To find the thickness of a hydrogen-capped film with (311) faces at which Ge (diamond) attains an electron affinity of 3.430 eV, within 0.030 eV, we performed a series of PBEsol calculations with VASP 6.6.1. Since runs are possible only at 3.5, 5.2, 7 and 8.7 Å, the answer is restricted to these values.

We began at 3.5 Å, where the calculation yields 3.003 eV. With the first run at the edge of the range giving too low a value, the search could continue in one direction only, and the run at 5.2 Å then gave 3.280 eV.

The direction of the last step was correct, but its size was insufficient. A run further along, at 8.7 Å, gives 3.603 eV. The target therefore lies between the results at 5.2 Å and 8.7 Å, so the next calculation was made at 7 Å, between the two. It gives 3.437 eV. The result is thus within the tolerance, and the search concluded after four runs in total.